### Adjusting the biaxial strain in the (001) plane to reach a wanted band gap in Ga2AsP (P-4m2)

Exercise: find the biaxial strain in the (001) plane for which the band gap of Ga2AsP (P-4m2) equals 0.558 eV to within 0.020 eV. We use PBEsol, as implemented in GPAW. Runs are possible only at the settings 0, +1, +2 and +3 %.

At 0 %, the calculation gives 0.968 eV. The first setting lies at the end of the range. Its value is too high. So the search continues on the one side that is left, with +1 %. This gives 0.842 eV.

The linear estimate is +3.3 %. Of the available settings, +3 % is nearest. It yields 0.545 eV. The value matches the target within the tolerance. The search is complete after three runs.

Here are all the runs in a single table. The rows follow the sequence of the work.

```
strain (%)  band gap (eV)
0                   0.968
1                   0.842
3                   0.545
```